## Finding the share of As replaced by Sb at which InAs (zinc blende) attains a chosen density

The aim here is to find at which share of As replaced by Sb the density of InAs (zinc blende) comes to 5.441 g/cm³, within 0.003 g/cm³. I answer this with PBE calculations in GPAW. Calculations can be carried out only at the following settings: 0, 25, 50, 75 and 100 %.

My first run used 0 % and gave a value of 5.354 g/cm³. My first run, at an end of the range of settings, fell short of the target. With every remaining setting on one side of it, I continued with 50 % and obtained 5.416 g/cm³. A linear estimate from the last two runs places the target near 70 %. I therefore ran at 75 %, the closest setting available, and obtained 5.432 g/cm³. A straight line through the last two runs reaches the target at about 89 %. The nearest available setting is 100 %, which gave 5.440 g/cm³. With this value inside the tolerance, I stopped the search after four runs in total.